# Screening single layers by electron affinity

Which of 10 single layers has an electron affinity of 4.6 eV, within 0.1 eV? Candidates are calculated one at a time with optB88-vdW using CP2K 2026.2. Geometries were taken from an r2SCAN+D3(BJ) relaxation done beforehand.

For reference, the table gives the band gap of all candidates. The numbers are from earlier calculations.

```
candidate   band gap (eV)
ZrHf2Te2S4           0.61
Ga5InTe6             1.41
ZrHf2Se4S2           0.84
ZrHfSn2S8            1.36
BiBr3                2.95
Sb2S2O               1.95
HfS2                 1.41
AgNO2                1.14
InSe                 1.54
SiP                  1.99
```

For single layers, earlier data link band gap and electron affinity in opposite directions. A larger band gap mostly comes with a smaller electron affinity. The search follows this link. Candidate one is SiP. Its calculated electron affinity is 4.1 eV. The value is too low. The next crystal, InSe, has a smaller band gap of 1.54 eV. The result is 4.6 eV. The result is within the tolerance of the target. This crystal is the answer, found after two runs.